**Picking one of the sheets that contain sulfur by its ionisation energy**

Among 11 sheets that contain sulfur, we looked for one with an ionisation energy of 5.43 eV, within 0.06 eV. The ionisation energy was calculated with HSE06@PBE in GPAW 26.7.0, candidate by candidate. We did not relax the structures here. That had been done earlier with PBE+D3(BJ).

Each candidate had a band gap from previous calculations. These values are listed below.

| candidate | form | band gap (eV) |
|---|---|---|
| ReSeS | 2 layers | 1.814 |
| Ga4TeSe2S | 2 layers | 2.054 |
| InS | turned 180°, S over a hollow | 2.045 |
| Sb4Se5S | 2 layers | 1.339 |
| CaBiS2F | single layer | 1.153 |
| SI2O6 | 2 layers | 3.156 |
| ZrS2 | 3 layers | 1.963 |
| NbS2Cl2 | single layer | 2.524 |
| Au2WS4 | 3 layers | 1.437 |
| Zr3HfS8 | single layer | 2.079 |
| BiSbS2I2 | single layer | 2.440 |

For sheets that contain sulfur, earlier data linked band gap and ionisation energy. A larger band gap mostly came with a higher ionisation energy. That guided which candidate we tried. The first candidate was Ga4TeSe2S. Its ionisation energy came out as 5.63 eV. That was too high. So a crystal with a smaller band gap came next: ZrS2, with 1.963 eV. It gave 6.91 eV. ZrS2 did not follow the rule. Its result moved away from the target. Band gap alone did not decide the outcome. We continued. Since the result is above the target, the next candidate should have a smaller band gap. We choose Sb4Se5S (1.339 eV), which gives 5.39 eV. That result lay within the tolerance. This was the crystal looked for, found after three runs.